We have 9 crystals of space group P3m1 that contain sulfur and want one whose mean nearest-neighbour distance is 2.398 Å, give or take 0.009 Å. The mean nearest-neighbour distance is calculated with the unnamed plane-wave code at the r2SCAN level, one crystal at a time.

We can make use of the mean atomic mass, which is known for every candidate and given in this table.

| candidate | mean atomic mass (u) |
|---|---|
| Zn3SeS2 | 57 |
| ZnHgS2 | 83 |
| Mg2TeS | 52 |
| Zn2BeSe2S | 55 |
| YAuS2 | 87 |
| Cd2Hg2SeS3 | 100 |
| Zn5CdS6 | 53 |
| Zn3CdSeS3 | 60 |
| CdZnS2 | 60 |

Earlier results for crystals of space group P3m1 that contain sulfur show that those with a higher mean atomic mass mostly have a larger mean nearest-neighbour distance. We use this to guide our choice. First, Zn5CdS6: the calculation gives 2.347 Å. That falls short of the target, so we choose a candidate with a higher mean atomic mass, namely Zn3CdSeS3 at 60 u. The calculation gives 2.376 Å. Since the value is too low, we look for a higher mean atomic mass. YAuS2 has 87 u, and its result is 2.568 Å. We are above the target, so we go to ZnHgS2, whose mean atomic mass is lower at 83 u. This gives 2.397 Å. This lies within the tolerance, so we have found our crystal after four runs.